## Biaxial strain in the (0001) plane and the band gap of Ga3InO6 (R3)

The question addressed here is at which biaxial strain in the (0001) plane the band gap of Ga3InO6 (R3) comes to 2.297 eV, allowing a deviation of 0.010 eV. Calculations with PBEsol, run in Quantum ESPRESSO 7.5, are used to answer it. Calculations in this data set can be run only at -2.4, -1.6, -0.8 and 0 %, and no intermediate settings are available.

The first run, at 0 %, gives 2.120 eV.

The search began at one end of the settings, where the result turned out too low. Only one direction was left open after that, and the following run, at −1.6 %, gave 2.298 eV.

With this the search was complete, since the result is within the tolerance.

By interpolation between the calculated points, the value would be exactly 2.297 eV at about −1.591 %.